Nb3Sn (Pm-3n): mean nearest-neighbour distance as controlled by biaxial strain in the (001) plane

The aim is to find the biaxial strain in the (001) plane at which Nb3Sn (Pm-3n) has a mean nearest-neighbour distance of 2.6945 Å (tolerance 0.0002 Å). Calculations were run with r2SCAN in VASP 6.6.1. The available settings are limited to 0, +0.5, +1 and +1.5 %.

A first calculation at 0 % returns 2.7295 Å. The first run used a setting at one end of the available range, and its value was too high. Only settings on one side therefore remain, and the next is +0.5 %, which gives 2.6971 Å.

That moved towards the target without reaching it. Going further, to +1.5 %, yields 2.6940 Å. As the target is bracketed by +0.5 % and +1.5 %, a calculation at the intermediate setting +1 % follows, giving 2.6945 Å. The result falls within the tolerance, which completes the search.